Using PBE in VASP, I searched for the pressure at which NiPdPt2Si4 (Pm) has a lattice parameter a of 5.46 Å, within 0.01 Å. I can only run the calculation at the following settings: 0, 5, 10, 15 and 20 GPa.

I started at 0 GPa, which gives 5.50 Å. The current value is too high. From physics, pressure usually shortens the lattice parameters. The next setting is therefore 10 GPa, and there the value is 5.41 Å. The linear estimate from the last two runs is about 4.4 GPa. I used 5 GPa, the nearest setting available, and it gives 5.46 Å. That result lies close enough to the target of 5.46 Å, and the search stops after three runs.